Tuning the density of TiAl2PbO6 (I-42m) by pressure

The task in this entry is to find the pressure at which the density of TiAl2PbO6 (I-42m) comes to 6.71 g/cm³, with a tolerance of 0.03 g/cm³. I use PBE in Quantum ESPRESSO. For this question I am restricted to runs at 0, 5, 10, 15 and 20 GPa.

Beginning with 0 GPa, I get 6.44 g/cm³. The value so far is too low. Since pressure raises the density, I move to 10 GPa, which gives 6.81 g/cm³. A straight line through the last two runs reaches the target at about 7.3 GPa. The nearest setting available is 5 GPa, which gives 6.64 g/cm³. Since the settings 5 GPa and 10 GPa are adjacent and bracket 6.71 g/cm³ without either coming within the tolerance, no setting satisfies the target. I take 5 GPa, with 6.64 g/cm³, as the closest result. Linear interpolation between the two suggests about 7.1 GPa.